## Band gap of MoTeS (single layer) and the strain along a shortest lattice vector under uniaxial stress required for a given value

This entry determines, by calculations with PBE in GPAW, the strain along a shortest lattice vector under uniaxial stress that brings the band gap of MoTeS (single layer) to 0.91 eV within 0.01 eV. Results can be obtained at -1, 0, +1 and +2 % and at no other setting.

Starting at −1 %, one obtains 1.10 eV. At the extreme setting used first, the value was too high. This leaves only the settings on one side to be tried. The run at +1 % gives 0.95 eV. Drawing a straight line through the two latest results gives roughly +1.5 %. The run is made at +2 %, the nearest available, and returns 0.89 eV. Settings +1 % and +2 %, which are neighbours, give results either side of 0.91 eV, and neither lies within the tolerance, so no setting is found. The closest result is that of +2 %, namely 0.89 eV. A straight-line estimate puts the target at about +1.7 %.